The goal is the strain along [001] under uniaxial stress that brings the mean nearest-neighbour distance of SnS (Pnma) to 2.6256 Å, within 0.0008 Å. We calculate with PBEsol in VASP. Runs exist only at the following settings: -2, -1, 0, +1 and +2 %.

Starting at 0 %, the calculation gives 2.6285 Å. So far the result is too high. Because stretching a crystal usually moves its atoms apart, the next run uses -1 % and obtains 2.6251 Å.

That matches the target of 2.6256 Å within the tolerance, and the search ends after two runs. Interpolating the results, we estimate that exactly 2.6256 Å occurs at about -0.85 %.